Selection among crystals of three elements by bulk modulus

Among 10 crystals of three elements, which one has a bulk modulus of 34.51 GPa, to within 5.00 GPa? Candidates are calculated one after the other with PBE+D3(BJ) in SIESTA. Earlier calculations provide the volume per atom for every candidate, as summarised in the following table.

```
candidate,structure,volume per atom (Å³)
MgCdO2,P4/mmm,11.809
Al2AsP,R3m,21.780
CaPbF4,R-3m,15.821
K4IF3,Pm-3m,28.355
In5As4P,R3m,28.265
Hg2TeSe,P3m1,32.629
Cs2CdCl4,I4/mmm,33.642
BiSbI6,R3,40.820
MgCd3O4,Pm-3m,12.617
Ga4AsP3,P-43m,21.199
```

The selection of candidates is guided by earlier results for crystals of three elements, in which a larger volume per atom mostly goes with a lower bulk modulus.

Starting with In5As4P, the result obtained is 57.91 GPa. This is too high, so a crystal with a larger volume per atom is chosen next: Cs2CdCl4, with a volume per atom of 33.642 Å³. It gives 22.45 GPa. A straight line through the last two results places the target at a volume per atom of about 31.813 Å³. Of the remaining candidates, Hg2TeSe comes closest, at 32.629 Å³, and gives 51.88 GPa. No candidate remains to be evaluated within the expected interval. The results obtained and the selection rule place the volume per atom of the wanted crystal between 32.629 Å³ and 33.642 Å³, and no untried candidate lies there. The nearest value found was 22.45 GPa, for Cs2CdCl4.